The task is to find, among 13 crystals that contain sulfur, one whose effective electron mass is 0.07 mₑ within 0.01 mₑ. Candidates are calculated one by one with PBE+D3, using VASP. The crystal structures had been relaxed beforehand with PBE+D3(BJ). As a starting point, the minimum direct gap of each candidate is taken from earlier calculations and shown in the table.

| candidate | structure | minimum direct gap (eV) |
|---|---|---|
| Ga6Se5S | Cm | 0.9 |
| Sn4Se3S5 | Cm | 1.1 |
| Al2SeS | P6_3mc | 2.3 |
| GaInS2 | P-6m2 | 1.0 |
| In6Se5S | Cm | 0.4 |
| GaInSeS | P3m1 | 0.7 |
| Ga4SeS3 | P3m1 | 1.3 |
| GaInS2 | P6_3mc | 1.0 |
| In8TeSe6S | R3m | 0.3 |
| Ga4TeSe2S | P3m1 | 0.3 |
| Al4Te2SeS | P3m1 | 1.2 |
| InSb3S6 | R3m | 0.4 |
| In3Se2S | Cm | 0.5 |

Previous results for crystals that contain sulfur indicate that a larger minimum direct gap mostly comes with a larger effective electron mass. Candidates are chosen with this in mind. The first candidate is GaInS2 (P-6m2), whose effective electron mass comes out at 0.16 mₑ. Being too high, the value points to a smaller minimum direct gap. Accordingly, GaInSeS (0.7 eV) is calculated next, giving 0.13 mₑ. Above the target as it is, this result calls for a crystal with a smaller minimum direct gap. The choice falls on In3Se2S, with 0.5 eV, which gives 0.09 mₑ. With the last value too high, In6Se5S is taken next, as its minimum direct gap (0.4 eV) is smaller. The calculation yields 0.08 mₑ. Since this falls within the tolerance, the search is complete and this crystal is the answer.